A crystal among crystals of space group R3m with the target maximum zone-centre phonon frequency without LO shift

To find which of 10 crystals of space group R3m has a maximum zone-centre phonon frequency without LO shift within 20.0 cm⁻¹ of 363.0 cm⁻¹, I calculated the candidates in turn with PET-MAD-S 1.6, using UPET.

For each candidate, the bulk modulus is known from calculations done before:

| candidate | bulk modulus (GPa) |
|---|---|
| Al2Ga3Sb3As2 | 57.54 |
| TiSiC2 | 181.41 |
| Ga3In2P5 | 72.13 |
| Al2In2BAs5 | 67.02 |
| Si3Ge3Sn2C2 | 86.02 |
| TaMoSiC | 209.63 |
| NaBiSeS | 39.15 |
| TaMoC2 | 225.56 |
| HgSnBi2 | 37.26 |
| Cd2Sn2Se3S | 59.49 |

Among crystals of space group R3m, a higher bulk modulus has mostly gone with a higher maximum zone-centre phonon frequency without LO shift in earlier results. I let that steer which candidate to try. For TaMoSiC, my first calculation, I got 644.9 cm⁻¹. Too high. Next I took Ga3In2P5, whose bulk modulus is lower (72.13 GPa), and got 380.5 cm⁻¹. That makes this the crystal I was after, matching 363.0 cm⁻¹ closely enough.